Goal of this workflow: a transverse strain of -0.15 % (within 0.03 %) for ZrTiS4 (P3m1), reached by adjusting the strain along [11-20] under uniaxial stress. Each run is a PET-MAD-S 1.6+D3(BJ) calculation in UPET. The settings available for a run are -1.5, -0.75, +0.75 and +1.5 %, and nothing in between.

At -1.5 %, the first calculation comes out at 0.34 %. Running -0.75 % next gives 0.21 %. This setting was chosen because the value was too high and a crystal that is stretched in one direction usually shrinks across it. A straight line through the last two runs reaches the target at about +1.33 %. The nearest available setting is +1.5 %, which gives -0.27 %. From the last two runs, a linear estimate lands at about +0.94 %. The closest setting we have is +0.75 %. There the value is -0.13 %. The result falls within the tolerance, which completes the search.

The runs described above are collected below in the order they were made.

| strain (%) | transverse strain (%) |
|---|---|
| -1.5 | 0.34 |
| -0.75 | 0.21 |
| 1.5 | -0.27 |
| 0.75 | -0.13 |